Dependence of the basal-plane lattice thermal conductivity at 300 K of SiC (P6_3mc) on the biaxial strain in the (10-10) plane

The aim here is to find the biaxial strain in the (10-10) plane that gives SiC (P6_3mc) a basal-plane lattice thermal conductivity at 300 K of 380.44 W/(m K) within 5.00 W/(m K). All calculations were done with PET-MAD-S 1.6 in UPET 0.3.1. Only -1, -0.5, 0, +0.5 and +1 % can be used as settings.

I started at 0 %, which gives 424.79 W/(m K). Because the result is too high and a single point gives no direction, the next run was at -1 %. It yields 469.14 W/(m K). Drawing a straight line through the two most recent results puts the target at roughly +1.00 %. The nearest setting I can use is +1 %. It gives 377.77 W/(m K). This is within the tolerance of the target, so I stopped the search here.